### Search among crystals that contain niobium for a chosen formation energy

The question here is which of 14 crystals that contain niobium has a formation energy of -0.492 eV/atom, within 0.100 eV/atom. The formation energy was calculated with LDA in SIESTA, for one candidate at a time. For each candidate, the mean nearest-neighbour distance is already known from earlier calculations, as listed below.

```
candidate            mean nearest-neighbour distance (Å)
ScNbSi2O8 (I-4m2)                                   1.69
NbPt3Se7S (P3m1)                                    2.52
TiNb3O8 (Immm)                                      1.99
NbSnSe2S2 (P2/m)                                    2.52
TiNb2Se6 (R-3)                                      2.56
TaNb3O8 (Cmmm)                                      2.00
TiNbSeS3 (P3m1)                                     2.45
NbWTe2SeS (P3m1)                                    2.58
TiNbMo2 (C2/m)                                      2.69
NbMo (Imm2)                                         2.72
SrLi2Nb2O7 (I4/mmm)                                 2.02
NbSe2F (P4/mmm)                                     2.24
ScNbO4 (Cmmm)                                       1.98
NbWMo2O8 (P1)                                       2.01
```

In earlier results for crystals that contain niobium, the mean nearest-neighbour distance and the formation energy mostly rise together, so that a larger mean nearest-neighbour distance goes with a higher formation energy. We use this to pick candidates.

Starting with NbMo, we obtain a formation energy of -0.106 eV/atom. This is above the target, so we turned to NbWTe2SeS, whose mean nearest-neighbour distance of 2.58 Å is smaller. Its result is -0.552 eV/atom. The value for NbWTe2SeS, -0.552 eV/atom, lies within the tolerance of the target, so the search stops here after two runs.